For Sb4Te3S3 (C2/m), the strain along [001] under uniaxial stress is varied until the density equals 5.700 g/cm³ within 0.005 g/cm³. Each run uses LDA in CP2K. Runs are possible only at the following settings: -2.4, -1.2, 0, +1.2 and +2.4 %.

At −1.2 %, the first calculation yields 5.769 g/cm³. +1.2 % is chosen next because the value so far is too high and stretching a crystal usually lowers its density. It gives 5.720 g/cm³. By a linear estimate through the last two points, the target lies at about +2.2 %. The next run uses +2.4 % and yields 5.697 g/cm³. That lies within the tolerance, so no further run is needed. Total: three runs.

For reference, the runs described above are listed below in order of execution.

```
strain (%)  density (g/cm³)
−1.2                  5.769
1.2                   5.720
2.4                   5.697
```